Target: volume per atom of 27.7 Å³ ± 0.6 Å³ among 13 crystals that contain sulfur. Candidates are calculated one by one with MACE-MPA-0 in MACE. Candidates with their known mean atomic mass:

| candidate | structure | mean atomic mass (u) |
|---|---|---|
| Zn4TeSeS2 | Pmm2 | 66.53 |
| Ga2TeS | R-3m | 74.78 |
| Zn2HgSe2S | Imm2 | 86.89 |
| SnPbTeS | R3m | 121.39 |
| Cd2SeSO8 | C2/m | 38.65 |
| MgCu2SiSe3S | Cm | 56.06 |
| SiGeSO3 | P1 | 30.13 |
| Pb4TeS3 | C2/m | 131.57 |
| ZrTiS4 | Pmmn | 44.56 |
| La2TiCuS6 | Fm-3m | 58.16 |
| NaAgS | I4/mmm | 54.31 |
| FeCo4CuS8 | F-43m | 43.69 |
| Cd3HgSeS3 | P3m1 | 89.12 |

In earlier results for crystals that contain sulfur, mean atomic mass and volume per atom mostly rise together: a higher mean atomic mass goes with a larger volume per atom. The next candidate is chosen on that basis. Starting with SiGeSO3: 17.5 Å³. The result is too low. Moving to a higher mean atomic mass, Cd3HgSeS3 at 89.12 u gives 27.5 Å³. This crystal meets the target within the tolerance. The search stops here.